Determination of the strain along [110] under uniaxial stress at which AlGa4Co5 (P4/mmm) attains a target volume per atom

The question addressed was at which strain along [110] under uniaxial stress the volume per atom of AlGa4Co5 (P4/mmm) attains 11.911 Å³, within 0.007 Å³. It was answered by PET-OMat-S calculations performed with UPET. The accessible settings are restricted to -1.5, -0.75, 0, +0.75 and +1.5 %, and no runs are possible at any other value.

The starting point was 0 %, for which 11.898 Å³ was found.

A value that is too low has been obtained up to this point. Since stretching a crystal usually gives it more volume, the setting +0.75 % is selected next, and the result is 11.931 Å³. The search is ended without a suitable setting. For the neighbouring settings 0 % and +0.75 %, results on either side of 11.911 Å³ were obtained, and neither lies within the tolerance. The nearest result, 11.898 Å³, was given by 0 %. Linear interpolation between the two places the target at about +0.30 %.